**Screening crystals of space group P31m that contain nitrogen by band gap**

The question was which of 9 crystals of space group P31m that contain nitrogen reaches a band gap of 3.26 eV within 0.09 eV, and we answered it by calculating one candidate at a time with r2SCAN in GPAW. All structures were relaxed with PBEsol before these calculations.

The table gives the known mean atomic mass of every candidate.

```
candidate    mean atomic mass (u)
ScAl2B3N6                    17.9
Ga6AsN5                      46.9
Al9Ga2InN12                  27.7
Ga6As5N                      67.2
Al2GaIn3N6                   46.0
ScAl2In3N6                   44.0
ScAl3In2N6                   36.6
ScGa3In2N6                   47.3
AlGa5N6                      38.3
```

In earlier results for crystals of space group P31m that contain nitrogen, the band gap was mostly smaller where the mean atomic mass was higher. The search uses this as a guide. For AlGa5N6, the first candidate, the band gap is 2.91 eV. As this falls short of the target, we moved to ScAl3In2N6, a crystal with a lower mean atomic mass (36.6 u), which gives 2.63 eV. The result for ScAl3In2N6 moved away from the target, against the rule of thumb, so the mean atomic mass is clearly not all that counts. We continued the search nonetheless. Since the result is too low, we chose Al9Ga2InN12, whose mean atomic mass is lower at 27.7 u, and obtained 3.31 eV. At 3.31 eV, Al9Ga2InN12 meets the target, which completes the search.